Using the unnamed code with PBE, the search determines the pressure at which the lattice parameter b of Ni2CuSn (Amm2) equals 5.359 Å, within a tolerance of 0.004 Å. Calculations are limited to a fixed set of settings, namely 0, 1.5, 3, 4.5 and 6 GPa.

The search begins at 3 GPa, where the calculation gives 5.321 Å. The latest result is too low. The next setting is taken from the side indicated by the fact that pressure usually shortens the lattice parameters, so the search proceeds to 1.5 GPa, where the value is 5.339 Å.

Following a straight line through the previous two runs, the target should lie near −0.2 GPa. The nearest setting that can be used is 0 GPa, and it yields 5.360 Å. The target is met at 0 GPa, with 5.360 Å, and the workflow finishes after three runs.